Target: a volume per atom of 23.8 Å³ for Zn2Cd4TeS5 (P3m1), within 0.1 Å³. To get there, the pressure is changed and each run is calculated in the unnamed plane-wave code with r2SCAN+D3(BJ). Runs can be done only at 0, 0.5, 1 and 2 GPa.

First run at 0 GPa: 24.5 Å³. So far the value is too high. Known from physics: pressure lowers the volume per atom. Next run uses 1 GPa and gives 24.1 Å³.

Straight-line estimate: 1.75 GPa. The run at 2 GPa, nearest to it, yields 23.8 Å³. Target reached, and the search ends after three runs.

Below are the runs, in the order they were done.

```json
[
  {"pressure (GPa)": 0, "volume per atom (Å³)": 24.5},
  {"pressure (GPa)": 1, "volume per atom (Å³)": 24.1},
  {"pressure (GPa)": 2, "volume per atom (Å³)": 23.8}
]
```